The task is to find which of 11 crystals that contain zinc reaches a Young's modulus of 38.2 GPa ±2.0 GPa. Candidates are run one by one with SevenNet-0 in SevenNet. Earlier calculations give the formation energy of each candidate:

| candidate | structure | formation energy (eV/atom) |
|---|---|---|
| Zn2SeS | R-3m | -0.45 |
| ZnCuO2 | Ima2 | -0.93 |
| Zn2SiSnAs4 | Ama2 | -0.16 |
| MgZnIn4N4F4 | F-43m | -0.80 |
| CaZn6CdS8 | P-42m | -0.89 |
| Mg3ZnS4 | Pm-3m | -1.19 |
| ZnAl3 | P6_3/mmc | 0.02 |
| Mg3Zn3Cd2O8 | Cm | -1.78 |
| Sc2Zn2O5 | P6_3/mmc | -2.56 |
| ZnGeAs2 | R3m | -0.13 |
| Zn6TeSeS4 | P3m1 | -0.70 |

Earlier results for crystals that contain zinc show that a higher formation energy mostly goes with a lower Young's modulus, which guides the choice here.

Mg3Zn3Cd2O8 goes first and gives a Young's modulus of 86.9 GPa. Too high. A higher formation energy should help, so Zn2SeS (-0.45 eV/atom) comes next and yields 78.8 GPa. Above the target. A higher formation energy is tried with ZnAl3 (0.02 eV/atom), which gives 38.9 GPa. This crystal fits, so the search stops.